Search among crystals that contain titanium for a given minimum direct gap

Question: which of 10 crystals that contain titanium has a minimum direct gap of 4.4 eV, within 0.1 eV? The minimum direct gap is calculated with G0W0@PBEsol in VASP 6.6.1, one candidate at a time. The calculations used structures previously relaxed with LDA.

Known mean atomic mass of the candidates:

| candidate | structure | mean atomic mass (u) |
|---|---|---|
| BaTiO3 | cubic perovskite | 47 |
| BaTiO3 | Amm2 | 47 |
| Zr2HfTiO8 | P1 | 45 |
| MgTiO3 | R-3 | 24 |
| Sr2TiSnO6 | P4mm | 44 |
| ZrTiPb2O6 | P4mm | 65 |
| ZrHf2TiS8 | P-42m | 63 |
| HfTiPb2O6 | P4mm | 74 |
| SrTiO3 | cubic perovskite | 37 |
| ZrTiO4 | Pmmn | 34 |

Among crystals that contain titanium, a higher mean atomic mass mostly goes with a smaller minimum direct gap, according to earlier results. The choice of the next candidate follows this trend.

The first candidate is ZrTiPb2O6. Its minimum direct gap comes out as 3.3 eV. Since the result falls short of the target, the search turns to BaTiO3 (cubic perovskite), whose mean atomic mass is lower, at 47 u. Its result is 3.4 eV. The result is too low. ZrTiO4 (Pmmn), with a lower mean atomic mass of 34 u, follows and gives 3.8 eV. This is too low, so a crystal with a lower mean atomic mass is next: MgTiO3, with a mean atomic mass of 24 u. It gives 5.9 eV. Search ended without a match. From the results obtained and the search rule, the wanted crystal should have a mean atomic mass between 24 u and 34 u. No untried candidate falls in this interval. Closest result: ZrTiO4 (Pmmn), with 3.8 eV.